Locating a target maximum zone-centre phonon frequency without LO shift within crystals that contain molybdenum

This search determines which of 10 crystals that contain molybdenum reaches a maximum zone-centre phonon frequency without LO shift of 266.26 cm⁻¹ within 20.00 cm⁻¹. The maximum zone-centre phonon frequency without LO shift is obtained with SevenNet-l3i5 in SevenNet 0.13.0, for one candidate per run.

Earlier calculations give the following values of mean nearest-neighbour distance for the candidates.

| candidate | structure | mean nearest-neighbour distance (Å) |
|---|---|---|
| TaMoC2 | Pmm2 | 2.23 |
| W2MoO9 | P-3m1 | 1.93 |
| MnWMoB2 | Cmmm | 2.16 |
| TiMo7 | Cmmm | 2.72 |
| Nb2Co7WMo3 | R3m | 2.48 |
| CoMo3 | Immm | 2.65 |
| TiCoAuMo | P4mm | 2.63 |
| CoIrMo | Imma | 2.54 |
| RuMoCN | P3m1 | 2.11 |
| TaMo | CsCl type | 2.80 |

The choice is guided by earlier results for crystals that contain molybdenum: in these, the maximum zone-centre phonon frequency without LO shift is mostly lower where the mean nearest-neighbour distance is larger. The first candidate is Nb2Co7WMo3. Its maximum zone-centre phonon frequency without LO shift is 386.87 cm⁻¹. Since the value exceeds the target, the search moves to a larger mean nearest-neighbour distance. TiCoAuMo, at 2.63 Å, gives 265.36 cm⁻¹. The search is complete: the crystal sought has been identified after two runs.